**Finding among crystals that contain sulfur a crystal with a given phonon-limited electron mobility at 300 K**

This search looks among 14 crystals that contain sulfur for one whose phonon-limited electron mobility at 300 K equals 110.34 cm²/(V s), within 20.00 cm²/(V s). Candidates are calculated one after the other with r2SCAN in VASP. For the mobility, the bands were fitted to HSE06 in VASP, and the electron–phonon couplings come from a GGA in Quantum ESPRESSO. For each candidate, the effective electron mass is already known from previous calculations and is listed below.

<table>
<tr><th>candidate</th><th>structure</th><th>electron mass (mₑ)</th></tr>
<tr><td>Ga2Se2S</td><td>Cm</td><td>0.198</td></tr>
<tr><td>ZrSO</td><td>P4/nmm</td><td>0.426</td></tr>
<tr><td>AlAuS2</td><td>R-3m</td><td>0.319</td></tr>
<tr><td>CdS</td><td>zinc blende</td><td>0.152</td></tr>
<tr><td>SnS2</td><td>I-42d</td><td>0.378</td></tr>
<tr><td>GaAuS2</td><td>R-3m</td><td>0.265</td></tr>
<tr><td>MgCdSeS</td><td>Pmm2</td><td>0.199</td></tr>
<tr><td>Zn2BeSeS2</td><td>I-4m2</td><td>0.214</td></tr>
<tr><td>AlPS4</td><td>I-4</td><td>0.844</td></tr>
<tr><td>Al2CS</td><td>P-4m2</td><td>0.273</td></tr>
<tr><td>InAuS2</td><td>R-3m</td><td>0.213</td></tr>
<tr><td>MgCdSnS3</td><td>P3m1</td><td>0.289</td></tr>
<tr><td>ZnS</td><td>wurtzite</td><td>0.199</td></tr>
<tr><td>YAgS2</td><td>P3m1</td><td>0.931</td></tr>
</table>

Previous results for crystals that contain sulfur point to a common trend, in which candidates with a larger effective electron mass mostly have a lower phonon-limited electron mobility at 300 K. This trend is used to pick the next candidate.

The first calculation is for AlAuS2. Its phonon-limited electron mobility at 300 K comes out as 486.60 cm²/(V s). Since the value is too high, a candidate with a larger effective electron mass is chosen next. This is AlPS4, whose effective electron mass is 0.844 mₑ, and its result is 37.81 cm²/(V s). Since the value is too low, a candidate with a smaller effective electron mass is chosen next. This is ZrSO, whose effective electron mass is 0.426 mₑ, and its result is 209.22 cm²/(V s). The search over three runs did not find the crystal it was looking for. Based on the guiding rule and the values obtained, its effective electron mass should lie between 0.426 mₑ and 0.844 mₑ. No untried candidate falls in this window. The value closest to the aim was 37.81 cm²/(V s), for AlPS4.